# Adjusting the biaxial strain in the (001) plane to reach a wanted net spin moment per atom in TaCo5IrMo (Amm2)

The net spin moment per atom of TaCo5IrMo (Amm2) depends on the biaxial strain in the (001) plane. We look for the biaxial strain in the (001) plane at which it equals 0.238 μB, within 0.004 μB. All runs use PBE in SIESTA. Only the settings 0, +1, +2 and +3 % are available for the calculations.

At +2 %, the calculation gives 0.267 μB. The result is above the target. To learn which way the value moves, we run at 0 %. This gives 0.206 μB. The linear estimate is +1.0 %. Of the available settings, +1 % is nearest. It yields 0.238 μB. This is within the tolerance. The search ends here.